# Finding the biaxial strain in the (0001) plane at which YOs2 (P6_3/mmc) reaches a target density

Calculations with PET-OMAD-S in UPET were used to determine the biaxial strain in the (0001) plane at which YOs2 (P6_3/mmc) attains a density of 15.429 g/cm³, within 0.030 g/cm³. Within this study, runs can be made at -4.5, -3, -1.5 and 0 % and at no other setting.

We started at -1.5 %, which gives 15.008 g/cm³. At this stage the result was too low. It is known that stretching a crystal usually lowers its density, so -4.5 % was chosen next, giving 15.438 g/cm³. No further settings were tried, as this value falls within the tolerance. The search thus required two runs. Between the runs, interpolation places 15.429 g/cm³ at about -4.44 %.